### Looking for the right effective electron mass among crystals that contain indium

Which of 9 crystals that contain indium has an effective electron mass of 0.295 mₑ, within 0.009 mₑ? Calculations with LDA in GPAW 26.7.0, one candidate at a time, can find out. Before these calculations, the crystal structures had been relaxed with PBEsol. Each candidate's minimum direct gap has been calculated before, and the values are listed below.

```
candidate,minimum direct gap (eV)
LiInO2 (R-3m),2.48
AlIn2P3 (I-4m2),1.16
RbInTe2 (I4/mcm),1.22
ScInO3 (R3m),2.23
Ga3InP4 (Cm),1.07
Al2InAsP2 (P3m1),1.52
Ga4InN5 (I-4),1.33
InAlN2 (P-4m2),1.16
AlInO3 (R3c),2.39
```

Earlier results for crystals that contain indium show that those with a larger minimum direct gap mostly have a larger effective electron mass as well, which helps guide the choice.

The search starts with AlIn2P3, which gives 0.101 mₑ. To bring the value up, a crystal with a larger minimum direct gap is chosen: ScInO3, at 2.23 eV. It gives 0.295 mₑ. That matches the target of 0.295 mₑ, so this crystal is the one sought.